We require the biaxial strain in the (0001) plane that brings the band gap of GaAlN2 (P3m1) to 2.462 eV (tolerance 0.030 eV). Runs were made with ABINIT 10.8.3 at the PBE+D3(BJ) level. All structures were first relaxed at the PBEsol level. Calculations can only be run at the following settings: 0, +1.5, +3 and +4.5 %.

At +4.5 % the result is 2.233 eV.

Because the first setting was at the edge of the range and its value was too low, the remaining settings all lie in one direction. +3 % follows and returns 2.475 eV.

That is close enough to the target, and the search stops at this point.

By interpolation between the runs, the value would be exactly 2.462 eV at roughly +3.08 %.